To find a crystal among 8 crystals of space group Fm-3m that contain fluorine with a volume per atom of 20.48 Å³ (within 0.40 Å³), candidates were calculated one after another at the PBE level using the unnamed plane-wave code.

The table below gives the known mean atomic mass for all candidates.

| candidate | mean atomic mass (u) |
|---|---|
| Na3SbF6 | 30.5 |
| Cs2NaBiF6 | 61.2 |
| Rb2FeCuF6 | 40.4 |
| Cs2AgBiF6 | 69.7 |
| CaF7 | 21.6 |
| La3F | 108.9 |
| As3F | 60.9 |
| BeRuF6 | 28.0 |

In earlier results for crystals of space group Fm-3m that contain fluorine, crystals with a higher mean atomic mass mostly had a larger volume per atom as well, which guides the selection here. The search starts with CaF7, which yields a volume per atom of 11.18 Å³. With the result below the target, we turned to Cs2AgBiF6, whose mean atomic mass of 69.7 u is higher, and found 21.71 Å³. On a linear estimate, the target should be met at a mean atomic mass near 64.1 u. Cs2NaBiF6, with a mean atomic mass of 61.2 u, is the nearest of the remaining crystals and gives 20.45 Å³. This crystal is therefore the one that was looked for, and the search ends after three runs.